Calculations with HSE03 in VASP were performed for one candidate at a time, in order to identify among 11 films with (11-20) faces that contain arsenic one whose electron affinity is 3.484 eV, within 0.060 eV. Relaxation of the crystal structures had been carried out with PBEsol before these calculations.

The candidates are listed below together with their band gap, as determined in earlier calculations.

| candidate | crystal structure | film | band gap (eV) |
|---|---|---|---|
| AlIn2Sb2As(11-20) | P3m1 | 6.6 Å | 0.59 |
| Al3As2P(11-20) | P3m1 | 5.9 Å | 0.74 |
| GaBAs2(11-20) | R3m | 7.4 Å | 1.09 |
| Be3Si3AsP5(11-20) | – | 11 Å, As at the surface | 0.65 |
| GaIn2AsP2(11-20) | P3m1 | 8.2 Å | 1.67 |
| Al2AsP(11-20) | R3m | 7.9 Å | 1.72 |
| GaInAs2(11-20) | R3m | 10.4 Å | 1.20 |
| In3SbAsP(11-20) | P3m1 | 6.5 Å | 0.77 |
| In3SbAs2(11-20) | P3m1 | 4.4 Å | 1.79 |
| Al3B5As2N10(11-20) | – | 7 Å, As at the surface | 3.09 |
| In3AsP2(11-20) | P3m1 | 10.5 Å | 1.41 |

For films with (11-20) faces that contain arsenic, earlier results indicate that the electron affinity is mostly smaller where the band gap is larger. This was taken into account when the candidates were chosen.

1. For Be3Si3AsP5(11-20), the first candidate, the calculation gave 4.855 eV.
2. A crystal with a larger band gap was needed after this high value, and Al3B5As2N10(11-20), at 3.09 eV, was calculated, giving 3.190 eV.
3. Too low a result led to the choice of a crystal with a smaller band gap, namely Al2AsP(11-20) (1.72 eV), which yielded 4.181 eV.
4. Too high a result led to the choice of a crystal with a larger band gap, namely In3SbAs2(11-20) (1.79 eV), which yielded 3.475 eV.

The result matches the target of 3.484 eV, and the search among the crystals was ended.